Target: a surface energy of 1.254 J/m² for ZnSnN2 (Pca2_1), within 0.006 J/m². Variable: thickness of a film with (100) faces. Method: PET-MAD-S 1.6 in UPET 0.3.1. Runs can be made only at 5.9, 8.9, 11.8 and 14.8 Å. Settings in between cannot be run.

A first calculation at 14.8 Å yields 1.383 J/m². The first run used a setting at one end of the range. Its result was too high. Only settings on one side remain. The next run uses 8.9 Å and gives 1.358 J/m². Not far enough yet. Continuing in the same direction, the run at 5.9 Å gives 1.256 J/m². That meets the tolerance, and the search stops after three runs.